Using PBE in the unnamed plane-wave code, we calculate the formation energy of 15 crystals of space group Pm that contain phosphorus one by one until a value of -0.1494 eV/atom, within 0.0200 eV/atom, is found. The table below gives the known mean atomic mass for every candidate.

```
candidate      mean atomic mass (u)
Zr2AsP3S12                    40.83
Al3In3SbAs2P3                 65.83
FeMoSbP                       76.13
FeMoPbP                       97.49
AlInAsP                       61.92
Al2In2BiSbP2                  84.54
Al2GaIn2P5                    50.82
GaIn2BP4                      54.26
Zr2As3PS12                    45.72
CsRbP2H4O8                    25.77
Ga4SbAsP2                     67.19
Al4SbAsP2                     45.82
In4SbAsP2                     89.74
Ga4In4AsP7                    64.37
ZrAsPS6                       43.28
```

Among crystals of space group Pm that contain phosphorus, a higher mean atomic mass mostly goes with a higher formation energy, according to earlier results. The search uses this trend. As the first candidate, FeMoPbP has a formation energy of 0.0388 eV/atom. Since the result exceeds the target, the next candidate has a lower mean atomic mass. This is Al2In2BiSbP2 (84.54 u), which gives -0.0872 eV/atom. Drawing a straight line through the last two points gives a mean atomic mass of about 78.15 u for the target. FeMoSbP, with 76.13 u, is the nearest of those left and gives -0.1478 eV/atom. FeMoSbP meets the target with -0.1478 eV/atom, after three runs.